Calculations at the PBE level with CP2K 2026.2 were used to find the strain along [010] under uniaxial stress for which the volume per atom of SiGe5Sn4 (Imm2) equals 28.982 Å³ to within 0.030 Å³. No runs are possible at settings other than -1.5, 0, +1.5 and +3 %.

A first run at +3 % gave 29.185 Å³. The value obtained so far was too high. Since stretching a crystal usually gives it more volume, the search moved to +1.5 %, which gave 28.965 Å³. With this value, the target is reproduced within the tolerance, and the search was terminated. Exactly 28.982 Å³ would be reached at approximately +1.62 %, as estimated by interpolation between the runs.